At which strain along [001] under uniaxial stress does the minimum direct gap of AlHO2 (Pa-3) come to 5.39 eV, within 0.01 eV? We answer this with LDA calculations in CP2K. All calculations use structures relaxed with r2SCAN. At present, runs can be done only at 0, +0.8, +1.6 and +2.4 %.

At +2.4 %, the first run gives 5.24 eV. Since the first run, at an extreme setting, came out too low, settings on only one side are left. Next: +1.6 %, giving 5.32 eV. A straight line through the last two runs reaches the target at about +0.90 %. The nearest available setting, +0.8 %, gives 5.39 eV. That lies within tolerance of the target of 5.39 eV. The search ends after three runs.